## Young's modulus among crystals that contain palladium

The target is a Young's modulus of 89.67 GPa, within 6.00 GPa, among 12 crystals that contain palladium. Each candidate is calculated in turn with MACE-MPA-0, using MACE. From earlier calculations, the formation energy of every candidate is already known:

| candidate | structure | formation energy (eV/atom) |
|---|---|---|
| EuAgPdAs2 | P4/nmm | -0.68 |
| FeNiPdPt | P4/mmm | -0.11 |
| Ni2PdRuSi2Ge2 | Pm | -0.45 |
| ScPd | CsCl type | -0.90 |
| Co3Pd3Mo2 | Pmmm | 0.13 |
| CoPd6PtSi8 | Pm | -0.56 |
| CoPd3SiGe3 | Pm | -0.42 |
| Fe12PdPt3 | I4/mmm | -0.04 |
| Al3PdPt3Ge | P1 | -0.85 |
| Co5Pd2 | C2/m | 0.05 |
| CoPdRu2Si8 | P4mm | -0.33 |
| SrPdPt4 | P-6m2 | -0.53 |

For crystals that contain palladium, earlier results show that the Young's modulus is mostly higher where the formation energy is higher. This rule guides which candidate comes next. For Al3PdPt3Ge, the first candidate, the calculation gives 135.13 GPa. Too high a value calls for a lower formation energy. The candidate ScPd, with -0.90 eV/atom, is calculated next and gives 89.83 GPa. With this result, the crystal sought has been found, and the search stops after two runs.